The target for NbBr2Cl2 (Cm) is a minimum direct gap of 0.863 eV, within 0.007 eV. The setting to find is the pressure, and optB88-vdW calculations in VASP are used for it. The crystal structures were relaxed beforehand with PBE+D3(BJ). The choice is limited to 0, 1.5, 3 and 6 GPa. Settings in between can't be run.

We start at 0 GPa and get 0.913 eV. We started at the end of the range, and the result came out too high. That leaves settings on one side only. Next is 1.5 GPa, which gives 0.867 eV. Good enough. The search is finished.